Problem: which of 14 crystals of three elements has a density of 5.47 g/cm³ within 0.20 g/cm³? The density is calculated one candidate at a time with PBE in VASP. The mean atomic mass of each candidate is already known and is listed below.

| candidate | mean atomic mass (u) |
|---|---|
| Ca2Sn2N (R-3m) | 66 |
| GeSn3P (P4/mmm) | 92 |
| Ga4AsN3 (P-43m) | 49 |
| VAl3F (P4mm) | 30 |
| RbHoBr4 (P6/mmm) | 95 |
| Zr3PdSe4 (P-6m2) | 87 |
| Mg2Ti2O3 (P6/mmm) | 27 |
| Ti3Sb2Se3 (P-3m1) | 78 |
| B2BiSb (P-4m2) | 88 |
| LaHfO (P4/nmm) | 111 |
| Ti2BeO3 (P6/mmm) | 25 |
| Hf2TaN2 (R-3m) | 113 |
| PrScO (Immm) | 67 |
| Be2Cd2O (P-3m1) | 52 |

For crystals of three elements, earlier results indicate that the density is mostly higher where the mean atomic mass is higher. The search uses this as a guide. Run 1: B2BiSb, 7.45 g/cm³. The result exceeds the target. The next candidate has a lower mean atomic mass: PrScO (67 u), giving 4.62 g/cm³. From a straight line through the two latest results, the mean atomic mass sought is about 73 u, so Ti3Sb2Se3, whose mean atomic mass of 78 u is nearest among those remaining, is calculated next. It gives 5.59 g/cm³. This is the crystal sought. The search is complete after three runs.